At which strain along [010] under uniaxial stress does the transverse strain of ZrNiPt2Ge4 (Pm) reach -0.48 %, within 0.06 %? This is answered with PBE calculations in CP2K 2026.2. Possible runs are restricted to the settings -2, -1, +1 and +2 %.

The first run, at -1 %, gives 0.36 %. The value so far is too high. Since a crystal that is stretched in one direction usually shrinks across it, the next setting should lie on the side that corrects this, so the next run uses +2 %. It gives -0.67 %. A straight line through the last two runs reaches the target at about +1.4 %. The nearest available setting is +1 %, which gives -0.35 %. Since +1 % and +2 % are adjacent settings and the target -0.48 % lies between their results, the search cannot go further. Neither result is within the tolerance. The closer is +1 %, giving -0.35 %. A linear estimate between the two places the target at roughly +1.4 %.